Sought: the strain along [001] under uniaxial stress that gives CoCu2Ag (Pmm2) a volume per atom of 12.71 Å³ ± 0.01 Å³. Method: PBEsol. Program: SIESTA 5.4.2. Calculations are available only at -1.6, -0.8, 0, +0.8 and +1.6 %.

At -0.8 %, the calculation yields 12.59 Å³. The result is too low. The next setting, 0 %, was taken on the side indicated by the fact that stretching a crystal usually gives it more volume. It gave 12.63 Å³. The straight line through the previous two results meets the target at roughly +1.60 %, so the next run is at +1.6 %, the closest setting available. It gives 12.71 Å³. This is within the tolerance of the target, and the search ends.